The biaxial strain in the (0001) plane required for the density of Cd2SeS (R3m) to reach 5.240 g/cm³, within a tolerance of 0.006 g/cm³, is located by a series of Stillinger-Weber runs in LAMMPS. Only the settings 0, +0.5, +1 and +1.5 % were accessible to the calculations.

A value of 5.316 g/cm³ results from the initial calculation at 0 %. The value obtained so far was too high. Since stretching a crystal usually lowers its density, the search was moved to +1 %, where 5.239 g/cm³ was obtained. This satisfies the target of 5.240 g/cm³: at +1 %, a value of 5.239 g/cm³ is obtained after two runs.